# Selecting from crystals that contain palladium a crystal of given volume per atom

Which of 13 crystals that contain palladium attains a volume per atom of 24.7 Å³, within a tolerance of 0.4 Å³? Candidates are calculated in turn, at the vdW-DF-C09 level in SIESTA. Each candidate's mean atomic mass is known from the outset and appears in the table that follows.

<table>
<tr><th>candidate</th><th>structure</th><th>mean atomic mass (u)</th></tr>
<tr><td>CoCuPdSn</td><td>P3m1</td><td>86.90</td></tr>
<tr><td>PdSb</td><td>NiAs type</td><td>114.09</td></tr>
<tr><td>Pd3Pt2IrGe3</td><td>Pm</td><td>124.39</td></tr>
<tr><td>TiPd</td><td>CsCl type</td><td>77.14</td></tr>
<tr><td>NiAg2PdSn4</td><td>P-3m1</td><td>106.96</td></tr>
<tr><td>PdSn4</td><td>Ccce</td><td>116.25</td></tr>
<tr><td>PdSi</td><td>P2_13</td><td>67.25</td></tr>
<tr><td>NiPdTe4</td><td>P2/m</td><td>112.59</td></tr>
<tr><td>NiPd3Ir2Si3</td><td>Pm</td><td>94.07</td></tr>
<tr><td>BaPd2Bi2</td><td>P4/mmm</td><td>153.63</td></tr>
<tr><td>Na4CuPdF8</td><td>P-1</td><td>29.57</td></tr>
<tr><td>PdBi2</td><td>I4/mmm</td><td>174.79</td></tr>
<tr><td>La2Al4Ag3Pd3</td><td>Amm2</td><td>85.72</td></tr>
</table>

Among crystals that contain palladium, a higher mean atomic mass has generally gone together with a larger volume per atom in earlier results. The search makes use of this.

1. The first candidate is Pd3Pt2IrGe3, whose volume per atom comes out at 15.2 Å³.
2. Being too low, the result points towards a higher mean atomic mass. The choice falls on PdBi2 (174.79 u), which gives 24.6 Å³.

After two runs, PdBi2 is found to meet the target of 24.7 Å³, with 24.6 Å³.